# Choosing the pressure that gives Rh (fcc) its target volume per atom

The volume per atom of Rh (fcc) is to be brought to 13.04 Å³, within 0.02 Å³, by choosing the pressure. Each run is a PBEsol calculation in Quantum ESPRESSO. The runs are restricted to 0, 3, 6 and 12 GPa, and no other settings are available.

A first calculation at 0 GPa yields 13.54 Å³. So far the result is too high, and pressure lowers the volume per atom. This points to 6 GPa, where we obtain 13.28 Å³.

A linear estimate from the last two runs puts the target near 11.5 GPa. We take the closest setting, 12 GPa, and obtain 13.05 Å³. This falls within the tolerance, which ends the search.

For reference, all of the runs are set out below in the order in which they were made.

```
pressure (GPa)  volume per atom (Å³)
0                              13.54
6                              13.28
12                             13.05
```